For CdSe (wurtzite), a uniaxial stress of -0.547 GPa is wanted, with a tolerance of 0.060 GPa. The strain along [0001] under uniaxial stress is changed from run to run, and the uniaxial stress is calculated each time with PET-OMat-S+D3(BJ) in UPET. It should be kept in mind that runs are possible at -1, -0.5, +0.5 and +1 % and at no other settings.

A value of 0.293 GPa is found in the first run, which is made at +0.5 %. The result obtained so far is too high. This can be corrected by using the fact that more stretching needs more tensile stress. On that basis -0.5 % is chosen, giving -0.282 GPa. By a linear estimate through the last two points, about -0.96 % would be needed. The run is therefore made at -1 %, the nearest available setting, and gives -0.561 GPa. With -0.561 GPa at -1 %, the target of -0.547 GPa is met, after three runs in total.

The table below summarises the runs described above, listed in the order in which they were performed.

```
strain (%)	uniaxial stress (GPa)
0.5	0.293
-0.5	-0.282
-1	-0.561
```